### Selecting among crystals of four elements a crystal with a chosen minimum direct gap

This section shows how to search a set of 12 crystals of four elements for a minimum direct gap of 1.124 eV, within 0.200 eV. The minimum direct gap of each candidate is calculated in turn with GLLB-SC in GPAW. The geometry of each crystal was fixed in advance by a relaxation with r2SCAN.

Before we begin, we collect the known values of mean atomic mass for all candidates in a table.

```
candidate,structure,mean atomic mass (u)
Ge4SnTe4Se,Cm,99.86
AlGaInAs3,P3m1,72.72
Mg3Cd3Te5Se,P3m1,93.93
BeCd2SeS2,Imm2,62.82
Cs2NaYCl6,Fm-3m,59.04
MgZnCd2Te4,Pm,103.11
Mg3Zn2Cd3S8,C2/m,49.84
Si2GeSnO8,C2,31.29
Zn6TeSe3S2,P2,68.41
Ba2TiSnO6,Fm-3m,53.72
KTi2BiO6,Fm-3m,43.98
HfSnSO2,P4/mmm,72.25
```

Within crystals of four elements, earlier results show that the minimum direct gap is mostly smaller when the mean atomic mass is higher. This observation guides the choice that follows.

Our starting candidate is AlGaInAs3, whose minimum direct gap is found to be 0.683 eV. Because this is too low, the next run is for Zn6TeSe3S2, a crystal with a lower mean atomic mass (68.41 u). It yields 1.009 eV. This crystal meets the target within the tolerance, which concludes the search.